Candidates for a given maximum zone-centre phonon frequency without LO shift among crystals that contain europium

Among 9 crystals that contain europium, a crystal with a maximum zone-centre phonon frequency without LO shift of 107 cm⁻¹, within 20 cm⁻¹, is sought. Candidates are calculated one after the other with PBEsol in the unnamed code. Values of mean nearest-neighbour distance from earlier calculations are given below for each candidate.

\begin{tabular}{lr}
\hline
candidate & mean nearest-neighbour distance (Å) \\
\hline
EuGaO3 (C2/m) & 1.97 \\
EuSn3 (Cu3Au type) & 3.31 \\
EuAlGe (P-6m2) & 2.72 \\
EuAl4 (I4/mmm) & 2.71 \\
EuIn2Bi2 (P-3m1) & 3.15 \\
SrEuMg4Sb4 (P2/m) & 2.94 \\
Eu2HgTe2Se (I4/mmm) & 3.01 \\
EuAl2GaAs (P3m1) & 2.63 \\
EuB6 (Pm-3m) & 1.85 \\
\hline
\end{tabular}

Earlier results for crystals that contain europium show that those with a larger mean nearest-neighbour distance mostly have a lower maximum zone-centre phonon frequency without LO shift. This trend is used to guide the choice of candidates.

A first calculation was made for SrEuMg4Sb4, giving 259 cm⁻¹. The last result lies above the target, which points to a crystal with a larger mean nearest-neighbour distance. EuIn2Bi2, at 3.15 Å, produces 117 cm⁻¹. This is the crystal that was looked for, and no further candidates are examined. In total, two runs were required.